Target: a volume per atom of 24.47 Å³ for LaCl3 (P6_3/m), within 0.07 Å³, set by biaxial strain in the (0001) plane. Runs use PBEsol in Quantum ESPRESSO. Settings other than -4.5, -3, -1.5 and 0 % are not available.

First run: 0 %, with 25.78 Å³. The current value is too high. It is known that stretching a crystal usually gives it more volume, so the search moves to -3 % and obtains 24.89 Å³. A straight line through the last two runs reaches the target at about -4.4 %. The nearest available setting, -4.5 %, gives 24.45 Å³. The target 24.47 Å³ is met within the tolerance, which ends the search after three runs.

All runs described above, in order of execution:

| strain (%) | volume per atom (Å³) |
|---|---|
| 0 | 25.78 |
| -3 | 24.89 |
| -4.5 | 24.45 |